## Finding the biaxial strain in the (001) plane that gives AlGa3O6 (Cm) a chosen band gap

The question is at which biaxial strain in the (001) plane the band gap of AlGa3O6 (Cm) reaches 2.622 eV, within 0.030 eV. Calculations with LDA in SIESTA answer it. The available runs are limited to -3, -1.5, 0, +1.5 and +3 %.

Starting at 0 %, the value is 2.767 eV.

This is above the target. A second run, at -1.5 %, is needed to find the direction. It gives 2.893 eV.

A straight line through the last two runs reaches the target at about +1.7 %. The nearest setting available is +1.5 %. It gives 2.603 eV.

This lies close enough to the target of 2.622 eV. The search stops after three runs.